For Si2N2O (Cmc2_1), the pressure is to be found at which the lattice parameter c comes to 4.8702 Å, with a tolerance of 0.0040 Å. The runs are done with PBEsol in VASP. No settings other than 0, 1.5, 3 and 6 GPa are accessible for the runs.

At 3 GPa, a value of 4.8297 Å is found in the first run. It is known that pressure usually shortens the lattice parameters. With the current value too low, the search was therefore moved to 1.5 GPa, which gave 4.8488 Å. Linear estimation from the last two runs points to about -0.2 GPa, so 0 GPa is used as the nearest setting. This yields 4.8677 Å. The target of 4.8702 Å is reached within the tolerance. No further settings were tried.

The runs described in this section are listed below in chronological order.

```
pressure (GPa),c (Å)
3,4.8297
1.5,4.8488
0,4.8677
```